**Locating the strain along [1-100] under uniaxial stress at which BN (wurtzite) reaches a set density**

We want the strain along [1-100] under uniaxial stress at which BN (wurtzite) has a density of 3.50 g/cm³, to within 0.01 g/cm³. The runs use revPBE in Quantum ESPRESSO. The available settings are -2.4, -1.2, 0, +1.2 and +2.4 %. There are no runs at any other setting.

The first run is at 0 % and gives 3.43 g/cm³. The value so far is too low. Since stretching a crystal usually lowers its density, the next setting to try is -1.2 %, on the side that this points to. It gives 3.47 g/cm³. A straight line through the last two runs reaches the target at about -2.1 %. The nearest available setting is -2.4 %, which gives 3.50 g/cm³. That is within the tolerance, so the search stops here.

The table below repeats each run from the text above, in chronological order.

<table>
<tr><th>strain (%)</th><th>density (g/cm³)</th></tr>
<tr><td>0</td><td>3.43</td></tr>
<tr><td>-1.2</td><td>3.47</td></tr>
<tr><td>-2.4</td><td>3.50</td></tr>
</table>